The task is to set the pressure so that the volume per atom of CdPbAs2 (P-4m2) is 28.73 Å³, give or take 0.20 Å³. We use PBE calculations in VASP 6.6.1. The runs are limited to 0, 2, 4 and 8 GPa.

We start at 0 GPa. The result is 31.17 Å³. It is known that pressure lowers the volume per atom. The current value is too high, so the next setting was 4 GPa. This run gave 28.80 Å³. That is close enough to the target of 28.73 Å³. The search stops here.